I am looking for a crystal among 11 crystals that contain gallium whose band gap is 0.832 eV, give or take 0.030 eV. Each candidate is calculated separately with rVV10 in VASP. The crystal structures were relaxed beforehand with PBEsol. I start from the mean atomic mass, which is available for all candidates:

| candidate | structure | mean atomic mass (u) |
|---|---|---|
| AlGaSbAs | Cm | 73 |
| YScGaN3 | P3m1 | 41 |
| Ga3Hg | P6_3/mmc | 102 |
| Ga6SbAsP4 | Cm | 62 |
| Ga3Au | P6_3/mmc | 102 |
| GaAuTeSe | R3m | 118 |
| YGa2InN4 | I-4m2 | 50 |
| Ga2InN3 | Imm2 | 49 |
| Al4GaSb5 | R3m | 79 |
| GaFe4Os2Sn | Amm2 | 99 |
| Sc5GaN6 | P2/m | 32 |

Earlier results for crystals that contain gallium show that those with a higher mean atomic mass mostly have a smaller band gap. This relation guides the choice among the candidates.

First run: Ga3Hg, giving 0.000 eV. The value lies below the target, which points to a lower mean atomic mass. The next candidate is YScGaN3, with 41 u, and it yields 0.835 eV. This crystal meets the criterion, so I stopped after two runs.